Looking through gallium vacancies for a given defect formation energy

Among 15 gallium vacancies, which one reaches a defect formation energy of 1.699 eV, to within 0.400 eV? Candidates are calculated one by one with r2SCAN in the unnamed code. The following table shows the outward shift of the neighbours of the candidates, as obtained in earlier calculations.

<table>
<tr><th>candidate</th><th>crystal structure</th><th>defect</th><th>mean outward shift of neighbours (Å)</th></tr>
<tr><td>Ba2GaSnP</td><td>P2_1/m</td><td>Ga vacancy, cell of 29 atoms</td><td>-1.91</td></tr>
<tr><td>Ga2In2Te5S</td><td>Cm</td><td>Ga vacancy (site 2 of 2), cell of 29 atoms</td><td>-0.01</td></tr>
<tr><td>GaInTe2</td><td>P4/mmm</td><td>Ga vacancy, cell of 31 atoms</td><td>0.08</td></tr>
<tr><td>Ga3AlN4</td><td>P3m1</td><td>Ga vacancy (site 2 of 3), cell of 31 atoms</td><td>0.19</td></tr>
<tr><td>ScGaN2</td><td>P-4m2</td><td>Ga vacancy, cell of 31 atoms</td><td>0.36</td></tr>
<tr><td>AlGa3P2N2</td><td>Cm</td><td>Ga vacancy (next to 2 N), cell of 31 atoms</td><td>0.33</td></tr>
<tr><td>K2Ga3</td><td>I4/mmm</td><td>Ga vacancy (5-fold site), cell of 29 atoms</td><td>-0.45</td></tr>
<tr><td>Ga2In2Sb3As</td><td>Cm</td><td>Ga vacancy (next to 4 Sb), cell of 31 atoms</td><td>-0.30</td></tr>
<tr><td>AlGa3In4N8</td><td>Cm</td><td>Ga vacancy (site 3 of 3), cell of 31 atoms</td><td>0.30</td></tr>
<tr><td>LuGaIn2O6</td><td>R3</td><td>Ga vacancy, cell of 39 atoms</td><td>0.24</td></tr>
<tr><td>Ga4In2SeS5</td><td>–</td><td>Ga vacancy (site 3 of 4), sheet, cell of 35 atoms</td><td>-0.67</td></tr>
<tr><td>Ga4In2Sb5As</td><td>Pm</td><td>Ga vacancy (site 2 of 4), cell of 23 atoms</td><td>-0.18</td></tr>
<tr><td>Al2Ga2SnO8</td><td>C2/m</td><td>Ga vacancy, cell of 38 atoms</td><td>0.17</td></tr>
<tr><td>Ga3InSb3As</td><td>Amm2</td><td>Ga vacancy (next to 2 As and 2 Sb), cell of 31 atoms</td><td>-0.13</td></tr>
<tr><td>Ti3Ga</td><td>P6_3/mmc</td><td>Ga vacancy, cell of 23 atoms</td><td>0.02</td></tr>
</table>

The choice is guided by earlier results for gallium vacancies. In these, crystals with a larger outward shift of the neighbours mostly also have a higher defect formation energy.

The Ga vacancy in Ga3InSb3As is calculated first and gives 2.259 eV.

That is too high, so the next candidate should have a smaller outward shift of the neighbours: the Ga vacancy in Ga2In2Sb3As, with -0.30 Å. It gives 2.453 eV.

The result for the Ga vacancy in Ga2In2Sb3As moved away from the target, against the rule of thumb, so outward shift of the neighbours is not all that matters. The search continues. Since the value is too high, a smaller outward shift of the neighbours is needed. The Ga vacancy in Ga4In2SeS5 has -0.67 Å and gives 3.090 eV.

Against the tendency, the Ga vacancy in Ga4In2SeS5 moved the value away from the target. Outward shift of the neighbours is clearly not all that counts. I continue. Since the value is too high, a smaller outward shift of the neighbours is needed. The Ga vacancy in Ba2GaSnP has -1.91 Å and gives 1.431 eV.

That matches the target of 1.699 eV, and the search stops after four runs.